## Screening crystals of space group Cm for a chosen bulk modulus

Goal: among 12 crystals of space group Cm, find one whose bulk modulus is 196.78 GPa within 6.00 GPa. Calculations use PET-OMat-S in UPET 0.3.1, one crystal at a time.

Earlier calculations give the volume per atom of each candidate. They are listed below.

| candidate | volume per atom (Å³) |
|---|---|
| TaSi4C5 | 11.240 |
| InB4Sb5 | 21.100 |
| Si9Ge | 20.698 |
| Al3Ga3Sb2As4 | 25.691 |
| Al5GaSb3P3 | 25.348 |
| Mg3Zn2CdTe6 | 33.103 |
| MgCu5S6 | 18.492 |
| Zr2Ti3MoN6 | 10.595 |
| Ni7RuSi8 | 12.377 |
| YInN2 | 13.892 |
| WMoAs2P2 | 15.972 |
| Zn4Be2TeSe3S2 | 21.199 |

Earlier results for crystals of space group Cm show that a larger volume per atom mostly goes with a lower bulk modulus. This guides the choice.

We calculate Mg3Zn2CdTe6 first and get 36.08 GPa.

Since the result is too low, the next candidate has a smaller volume per atom: WMoAs2P2, at 15.972 Å³, giving 156.23 GPa.

Below target. Ni7RuSi8 has a smaller volume per atom, 12.377 Å³, and gives 168.99 GPa.

That falls short. A smaller volume per atom should help, so we take Zr2Ti3MoN6 with 10.595 Å³. It yields 250.77 GPa.

A straight line through the last two results puts the target at a volume per atom of about 11.771 Å³. Of the remaining crystals, TaSi4C5 comes nearest (11.240 Å³). It gives 199.60 GPa.

This crystal fits, and the search is done after five runs.